The question here is which biaxial strain in the (11-20) plane brings the strain normal to the plane of MgZn3O4 (P3m1) to -1.5 %, with a tolerance of 0.3 %. The runs were done with rigid-ion Morse in LAMMPS 22 Jul 2025. Runs are possible only at the following settings: -2.4, -1.2, +1.2 and +2.4 %.

Our first run is at -2.4 %. It yields 3.2 %. Because a crystal that is stretched in a plane usually gets thinner across it, a value that is too high calls for -1.2 % next. This run gives 1.5 %. A straight line through the last two runs reaches the target at about +0.9 %. The nearest available setting is +1.2 %, which gives -1.4 %. That is within the tolerance, which ends the search after three runs.

All of the runs mentioned so far are collected below in the order they were made.

```
strain (%)  normal strain (%)
-2.4                      3.2
-1.2                      1.5
1.2                      -1.4
```